The question is which of 15 films with (11-20) faces that contain sulfur has an ionisation energy of 4.2 eV, within 0.1 eV. The ionisation energy is calculated with PBEsol in GPAW, one candidate at a time.

Values of the mean nearest-neighbour distance from earlier calculations are available for all candidates and are given in the table.

| candidate | crystal structure | film | mean nearest-neighbour distance (Å) |
|---|---|---|---|
| BaPbS2(11-20) | R-3m | 6.5 Å | 2.95 |
| GeSn2Te2S(11-20) | P3m1 | 8.4 Å | 2.70 |
| MnZnS2(11-20) | P3m1 | 5.8 Å | 2.29 |
| LiGaS2(11-20) | P3m1 | 3.8 Å | 2.23 |
| NaBiS2(11-20) | R-3m | 4.0 Å | 2.57 |
| InTlS2(11-20) | P6_3/mmc | 7.7 Å | 2.65 |
| CdZnS2(11-20) | R3m | 3.9 Å | 2.30 |
| KBiS2(11-20) | R-3m | 10.2 Å | 2.80 |
| BaCa2S3(11-20) | P-3m1 | 8.3 Å | 2.77 |
| MgCdSeS(11-20) | R3m | 8.3 Å | 2.45 |
| ZnCdSeS(11-20) | P3m1 | 8.0 Å | 2.37 |
| NaYSO(11-20) | P3m1 | 4.2 Å | 2.16 |
| ZnS(11-20) | P6_3mc | 5.7 Å | 2.26 |
| BaNa2S2(11-20) | P-3m1 | 6.8 Å | 2.81 |
| AgBiS2(11-20) | R-3m | 4.0 Å | 2.41 |

For films with (11-20) faces that contain sulfur, earlier calculations indicate that the ionisation energy is mostly lower where the mean nearest-neighbour distance is larger. The search made use of this.

For LiGaS2(11-20), the first crystal calculated, the ionisation energy is 6.6 eV. The result lies above the target, and the search moves to a larger mean nearest-neighbour distance. For BaPbS2(11-20) (2.95 Å) the calculation yields 3.6 eV. A straight line through the last two results puts the target at a mean nearest-neighbour distance of about 2.81 Å. Of the remaining candidates, BaNa2S2(11-20) comes closest with 2.81 Å, and it gives 4.2 eV. This crystal is therefore the one that was sought, and the search ended there.